### Biaxial strain in the (110) plane as a control on the density of Ti2Ta2NbCo5 (P4/mmm)

Calculations with PBEsol in VASP 6.6.1 serve to locate the biaxial strain in the (110) plane at which Ti2Ta2NbCo5 (P4/mmm) reaches a density of 10.87 g/cm³, within 0.02 g/cm³. Only the settings -3, -1.5, 0, +1.5 and +3 % were available for the runs.

A first run is made at 0 % and gives 10.66 g/cm³.

With the value too low, the choice of the next setting follows from the fact that stretching a crystal usually lowers its density. It is -3 %, with a result of 10.86 g/cm³.

Here the target of 10.87 g/cm³ is met within the tolerance, after two runs in total.